We seek a crystal with a density of 4.77 g/cm³, within 0.10 g/cm³, among 10 crystals that contain oxygen. Each candidate is calculated in turn with SevenNet-l3i5+D3(BJ), using SevenNet.

For each candidate the mean atomic mass is known in advance, as listed below.

| candidate | structure | mean atomic mass (u) |
|---|---|---|
| ZrGeO4 | I4_1/amd | 37.98 |
| LuScAl2O6 | I-42m | 36.99 |
| AlGaO3 | Cmc2_1 | 28.94 |
| SiGeSn2O8 | P2/m | 38.84 |
| ScTaO4 | C2/c | 48.32 |
| Al2CO | P-4m2 | 20.49 |
| TiGe3O8 | Immm | 32.81 |
| ZrO2 | P4_2/nmc | 41.07 |
| SrSnO2 | P2_1/c | 59.58 |
| Li2CO3 | C2/c | 12.31 |

Earlier results for crystals that contain oxygen show that a higher mean atomic mass mostly goes with a higher density. This trend guides the choice of candidates.

First, ScTaO4 is examined. Its density is 7.23 g/cm³. Too high a value calls for a lower mean atomic mass. The candidate AlGaO3, with 28.94 u, is calculated next and gives 4.78 g/cm³. This is the crystal that was looked for. No further candidate needs to be examined.